Which of 11 crystals that contain selenium has a bulk modulus of 34 GPa, within 3 GPa? The bulk modulus is calculated with PET-OMAD-S in UPET, one candidate at a time.

The table below gives the volume per atom of every candidate, taken from earlier calculations.

<table>
<tr><th>candidate</th><th>structure</th><th>volume per atom (Å³)</th></tr>
<tr><td>In4Se3</td><td>R-3m</td><td>25.278</td></tr>
<tr><td>Pb4TeSe2S</td><td>P3m1</td><td>35.998</td></tr>
<tr><td>ZrHf3Si4Se2S2</td><td>I4mm</td><td>17.014</td></tr>
<tr><td>MgCu2GeSe4</td><td>I-4</td><td>22.253</td></tr>
<tr><td>Pd2TeSe</td><td>P-6m2</td><td>19.542</td></tr>
<tr><td>HfZnCu2Se4</td><td>I-4</td><td>22.367</td></tr>
<tr><td>BeCd3Se2S2</td><td>P3m1</td><td>23.564</td></tr>
<tr><td>Pd4TeSe7</td><td>P3m1</td><td>19.680</td></tr>
<tr><td>Al2CdTe2Se2</td><td>P1</td><td>28.309</td></tr>
<tr><td>Pb8Te7Se</td><td>Fmm2</td><td>33.281</td></tr>
<tr><td>Mg7Te6Se</td><td>R-3m</td><td>24.904</td></tr>
</table>

For crystals that contain selenium, earlier results suggest that a larger volume per atom usually comes with a lower bulk modulus, so the choice follows that trend.

The calculation for HfZnCu2Se4, the first candidate, gives a bulk modulus of 68 GPa. The last value is too high. Choosing a larger volume per atom leads to Al2CdTe2Se2, with a volume per atom of 28.309 Å³, which gives 34 GPa. This matches the target of 34 GPa within the tolerance. The crystal sought has been found.